For CuAgCl2 (P-4m2), the pressure is sought at which the band gap equals 2.17 eV within a tolerance of 0.01 eV. The calculations are done with GLLB-SC in GPAW. The structures entering these calculations were taken from an earlier relaxation with PBEsol. A run may be performed at each of the settings 0, 1, 2, 3 and 4 GPa, but at no other setting.

At 0 GPa, the first calculation yields 2.21 eV.

The first run, at the extreme setting, gave a value that was too high, which leaves only one direction open. The run at 1 GPa comes next and yields 2.17 eV. This is within the tolerance, and the search ends here.